We want the minimum direct gap of LaNbPb2O6 (C2/m) to come to 2.04 eV, give or take 0.01 eV, by changing the biaxial strain in the (010) plane. Each run is a calculation with PBE in VASP. Only the following settings are available for runs: -0.5, 0, +0.5 and +1 %.

Starting at 0 %, we find 2.08 eV. The value is above the target. With only one run we do not yet know the direction, so we try -0.5 % and obtain 2.04 eV. We have reached the target of 2.04 eV within the tolerance, which ends the search.